**Which of the crystals of space group R-3 has the wanted band gap**

Which of these 11 crystals of space group R-3 reaches a band gap of 1.9 eV within 0.2 eV? Running them in turn with PW91 in GPAW 26.7.0. Structures were relaxed beforehand with a different method, PBEsol. Mean atomic mass is already known for every candidate. Listed below.

```
candidate,mean atomic mass (u)
Sc2O3,27.6
GePbB2O6,39.7
NbCo10Mo,64.8
GaInO3,46.5
Li2TaNbO6,38.4
LiNbO3,29.6
Mo6SbS8,63.6
ZnCoO3,34.5
Ga2O3,37.5
Ta3Se8,106.8
NbGa10Mo,73.8
```

Earlier results on crystals of space group R-3: as the mean atomic mass rises, the band gap mostly falls. A higher mean atomic mass usually means a smaller band gap. This guides which candidate to try.

Started with Ta3Se8. Got 0.0 eV.

Under target, so lower mean atomic mass next. Candidate NbGa10Mo, mean atomic mass 73.8 u. Result: 0.0 eV.

Too low a result points to a lower mean atomic mass, and GaInO3, at 46.5 u, is calculated next, yielding 1.8 eV.

This is the one. We stop here.